### Screening crystals that contain titanium by density

Among 13 crystals that contain titanium, we look for a density of 2.113 g/cm³, with a tolerance of 0.200 g/cm³. The density is calculated with PBE in the unnamed code, one crystal after another.

For guidance, the table below gives the known mean atomic mass of each candidate.

```
candidate  structure  mean atomic mass (u)
TiMoSi4         Cmmm                  42.7
TiNi3C         Pm-3m                  47.2
MgTiF4        P4/mmm                  24.7
YTiGeAs3          R3                  72.4
TiH2Cl        P4/mmm                  21.3
TiTe       NiAs type                  87.7
Ti2TaSi3      P4/mmm                  60.2
TiSn3O8        P-4m2                  44.3
Ti3O          I4/mmm                  39.9
Ti3W2          P-3m1                 102.3
TiSi2         P6/mmm                  34.7
TiAl5           P2/m                  30.5
Yb2Ti         I4/mmm                 131.3
```

Earlier work on crystals that contain titanium shows that their densities mostly grow with their mean atomic masses, so the mean atomic mass of a candidate is a fair guide to its density.

First we calculate TiAl5 and obtain 3.076 g/cm³. We need a lower value, so we choose TiH2Cl with its lower mean atomic mass of 21.3 u. It gives 2.242 g/cm³. This crystal meets the target of 2.113 g/cm³, so the search stops after two runs.